## The biaxial strain in the (001) plane required for a target mean nearest-neighbour distance in SnPbTe2 (Pmma)

To locate the biaxial strain in the (001) plane that brings the mean nearest-neighbour distance of SnPbTe2 (Pmma) to 3.274 Å (tolerance 0.001 Å), we carried out a series of optB88-vdW calculations with SIESTA 5.4.2. Calculations are available only at the following settings: -1, -0.5, 0, +0.5 and +1 %.

The search started at +1 % with a result of 3.278 Å. It is known that stretching a crystal usually moves its atoms apart. As the value so far was too high, the search moved to 0 %, where the result was 3.267 Å. From a linear estimate based on the last two runs, the target should be reached near +0.64 %. The run at +0.5 %, the nearest available setting, gives 3.272 Å. The search ends without a setting that meets the tolerance. The target of 3.274 Å falls between the results obtained at +0.5 % and +1 %, which are adjacent among the available settings. The nearest value, 3.272 Å, belongs to +0.5 %. A straight line between the two results would reach the target at about +0.67 %.

For reference, all calculations are collected below in the sequence in which they were carried out.

| strain (%) | mean nearest-neighbour distance (Å) |
|---|---|
| 1 | 3.278 |
| 0 | 3.267 |
| 0.5 | 3.272 |